The question addressed was at what thickness of a hydrogen-capped film with (111) faces the ionisation energy of Si (diamond) would be 4.63 eV, with a tolerance of 0.01 eV. It was answered by a series of PBEsol calculations in GPAW. These calculations were performed on structures relaxed in advance with PBE. No settings other than 9.5, 12.6, 15.8 and 18.9 Å could be used for the runs.

The first run, at 15.8 Å, gave 4.59 eV.

The value was below the target. To establish the direction of change, a second run was made at 18.9 Å, and it gave 4.57 eV.

The change had been in the wrong direction, so a run at 12.6 Å, on the other side, followed and gave 4.63 eV.

This value satisfied the tolerance set for the target, and the search finished after three runs in total.

Every run mentioned above appears in the following table, arranged in the order of execution.

```
thickness (Å)  ionisation energy (eV)
15.8                             4.59
18.9                             4.57
12.6                             4.63
```